Finding a crystal with a given bulk modulus among crystals that contain indium

Here we search for a bulk modulus of 163.82 GPa, within 6.00 GPa, among 12 crystals that contain indium. Candidates are calculated one at a time with PBEsol in the unnamed code. We start from the formation energy of each candidate, which earlier calculations provide. The values are collected below.

| candidate | structure | formation energy (eV/atom) |
|---|---|---|
| Al3Ga2InAs5P | Cm | −0.35 |
| Sc3Ga2InN6 | C2/m | −1.00 |
| ScInN2 | C2/m | −0.90 |
| In6As5P | P3m1 | −0.19 |
| Ga7InSb8 | F-43m | −0.09 |
| InAu2Pd | P4/mmm | −0.30 |
| ScIn3C3 | P-6m2 | 0.97 |
| GaInS3 | R3c | −0.57 |
| AlGaInSb3 | P6_3mc | −0.07 |
| GaIn5N6 | P3m1 | −0.06 |
| GaInSb2 | P3m1 | −0.06 |
| AlIn3N4 | P-43m | −0.32 |

Earlier results tell us something useful here: among crystals that contain indium, the bulk modulus is mostly lower when the formation energy is higher. The choice of candidates follows this trend.

Our first run is for GaInS3, which gives 82.60 GPa. The result is below the target. We therefore pick a crystal with a lower formation energy, Sc3Ga2InN6 (−1.00 eV/atom), and get 209.23 GPa. The last two results, joined by a straight line, point to a formation energy of about −0.85 eV/atom. Among those left, ScInN2 is closest at −0.90 eV/atom. It gives 194.78 GPa. The search ends here without a hit. The rule that guided it, combined with what we computed, points to a formation energy somewhere from −0.90 eV/atom to −0.57 eV/atom. There is no untried candidate in that interval, so we stop. For the record, the closest result was the one for ScInN2, at 194.78 GPa.